Finding a crystal with a set basal-plane lattice thermal conductivity at 300 K among crystals of space group R-3m

Among 10 crystals of space group R-3m, the aim was a basal-plane lattice thermal conductivity at 300 K of 48 W/(m K) to within 1 W/(m K). Each candidate was calculated in turn with PBEsol in VASP 6.6.1.

Values of Debye temperature for all candidates were already available from earlier calculations:

```
candidate,elastic Debye temperature (K)
MgZnO2,630.80
SiGe5N8,831.94
NaYSe2,274.99
Sc2AlInN4,708.01
Y2ScInN4,584.79
LiInS2,365.93
YScAl2N4,778.61
Ba2AuClO2,175.66
Ba2PCl,207.63
ZnGeN2,589.96
```

Earlier results for crystals of space group R-3m showed that those with a higher Debye temperature mostly had a higher basal-plane lattice thermal conductivity at 300 K, and this guided the choice. For the first candidate, ZnGeN2, the basal-plane lattice thermal conductivity at 300 K came out as 7 W/(m K). Too low: the next choice was SiGe5N8, whose Debye temperature was higher at 831.94 K. The result was 48 W/(m K). That matched the target of 48 W/(m K), so the search stopped after two runs.